The search covers 10 crystals of space group Pm, with a target formation energy of -1.10 eV/atom and a tolerance of 0.08 eV/atom. Calculations are made with MACE-MPA-0 in MACE 0.3.16, one candidate at a time.

Earlier calculations give the following values of mean nearest-neighbour distance for the candidates.

| candidate | mean nearest-neighbour distance (Å) |
|---|---|
| ScAl3N4 | 1.918 |
| TaNb3P4 | 2.438 |
| ZrHfSnPb3O9 | 2.121 |
| NbCo3Ir3Mo | 2.605 |
| Hf3Nb2Cr3N8 | 2.134 |
| ZrSi2SnO8 | 1.877 |
| TiTaWN3 | 2.152 |
| CdSnH2O4 | 1.438 |
| Ba2SrTi3O9 | 2.062 |
| Ti2NiWSi4 | 2.408 |

Among crystals of space group Pm, a larger mean nearest-neighbour distance has mostly been found together with a higher formation energy in earlier calculations, and the search is guided accordingly.

1. The search starts with NbCo3Ir3Mo, for which -0.26 eV/atom is obtained.
2. The result is too high. Ti2NiWSi4, whose mean nearest-neighbour distance is smaller at 2.408 Å, follows and gives -0.46 eV/atom.
3. A linear estimate from the last two results places the target near a mean nearest-neighbour distance of 1.778 Å. The closest remaining candidate, ZrSi2SnO8 at 1.877 Å, yields -2.56 eV/atom.
4. A straight line through the last two points meets the target at a mean nearest-neighbour distance of about 2.246 Å. The nearest remaining crystal is TiTaWN3 (2.152 Å), which gives -0.97 eV/atom.
5. From a straight line through the two latest results, a mean nearest-neighbour distance of about 2.130 Å is expected. Of the remaining crystals, Hf3Nb2Cr3N8 (2.134 Å) is nearest, giving -1.06 eV/atom.

This matches -1.10 eV/atom within the tolerance, so the search is concluded with this crystal.